This workflow searches for the pressure that brings the lattice parameter c of Ti3V2N5 (R-3m) to 35.763 Å (tolerance 0.030 Å). Each run is an r2SCAN calculation in VASP. Runs are possible at 0, 5, 10, 15 and 20 GPa and at no other setting.

The first run, at 0 GPa, gives 36.128 Å. Because pressure usually shortens the lattice parameters and the current value is too high, the workflow selects 5 GPa as the next setting. It returns 35.937 Å.

The last two runs, joined by a straight line, point to about 9.6 GPa. Running at the nearest available setting, 10 GPa, gives 35.762 Å. As this falls within the tolerance, the search is complete after three runs.

Each run discussed in this section appears in the table below, listed in the order in which it was made.

```
pressure (GPa)   c (Å)
0               36.128
5               35.937
10              35.762
```